**Which of the crystals of space group I4/mmm that contain arsenic meets an elastic constant C11 target**

Question: which of 10 crystals of space group I4/mmm that contain arsenic has an elastic constant C11 of 25 GPa, within 6 GPa? The elastic constant C11 is calculated for one candidate at a time with PET-OMat-S in UPET. Candidates and their formation energy from prior calculations:

```
candidate  formation energy (eV/atom)
ZrPd7As2                        -0.55
Zr4As4C                         -0.44
SrMnBiAs                        -0.48
LaMnBiAs                        -0.62
K5Cd2As3                        -0.25
Hf4As4C                         -0.37
SrVAs2                          -0.68
Cs5Cd2As3                       -0.16
Rb5Cd2As3                       -0.17
CaIr2As2                        -0.55
```

For crystals of space group I4/mmm that contain arsenic, formation energy and elastic constant C11 have mostly moved in opposite directions in earlier results: a higher formation energy, a lower elastic constant C11. Candidates are picked accordingly.

For SrVAs2, calculated first, the result is 110 GPa. Since the value is above the target, Zr4As4C follows, with its higher formation energy of -0.44 eV/atom. It gives 128 GPa. Zr4As4C does not follow the rule of thumb: its result is further from the target. Other factors besides the formation energy play a part. Since the value is above the target, Cs5Cd2As3 follows, with its higher formation energy of -0.16 eV/atom. It gives 23 GPa. This crystal is the one sought. Search complete.